How to pick, from crystals that contain magnesium, a crystal with a chosen shear modulus

The task is to pick, from 10 crystals that contain magnesium, the one whose shear modulus is 13 GPa within 2 GPa. We work through the candidates one by one, using r2SCAN in the unnamed code. Before we start, it helps to look at the formation energy of each candidate, which is known from earlier calculations.

| candidate | structure | formation energy (eV/atom) |
|---|---|---|
| Mg2SnO4 | Pbam | -2.4676 |
| Mg3ZnIn2 | P-62m | -0.0406 |
| MgHg4S5 | I-4m2 | -0.5113 |
| MgCd5SeS5 | P31m | -0.9488 |
| MgGa2Te4 | I-4 | -0.5990 |
| Mg3P2 | P-3m1 | -0.7853 |
| Sr3MgO4 | P4/mmm | -2.7893 |
| MgO | wurtzite | -2.8582 |
| MgSn2P2 | R-3m | -0.2506 |
| Mg2ZnCdO4 | Amm2 | -2.0772 |

Among crystals that contain magnesium, earlier results show that the shear modulus is mostly lower when the formation energy is higher. This guides our choice of candidate.

First up is MgO, for which we obtain 48 GPa. To bring the value down toward the target, we try MgCd5SeS5, with a higher formation energy of -0.9488 eV/atom. The result is 17 GPa. A linear estimate from the last two results suggests a formation energy of about -0.7024 eV/atom. Among the crystals still left, Mg3P2 is nearest, at -0.7853 eV/atom. Its result is 30 GPa. This is a reminder that a rule of thumb can fail: Mg3P2 took us further from the target. The formation energy is not the only factor, so we keep searching. To bring the value down toward the target, we try Mg3ZnIn2, with a higher formation energy of -0.0406 eV/atom. The result is 13 GPa. We are now close enough to the target of 13 GPa, and this crystal is the one we wanted.